In this example, runs with rev-vdW-DF2 in VASP are made at different settings of number of layers until the electron affinity of AlHO2 (Cmc2_1) lies within 0.004 eV of 1.649 eV. Only the settings 1, 2, 3 and 5 layers can be computed.

We begin at 3 layers, which yields 1.657 eV. This is too high. One run does not show which direction to take, so a second run is made at 1 layer, giving 1.825 eV. Since the last step led away from the target, the next run is at 5 layers, on the other side. It yields 1.647 eV. The run at 5 layers gives 1.647 eV, close enough to 1.649 eV. The search ends here after three runs.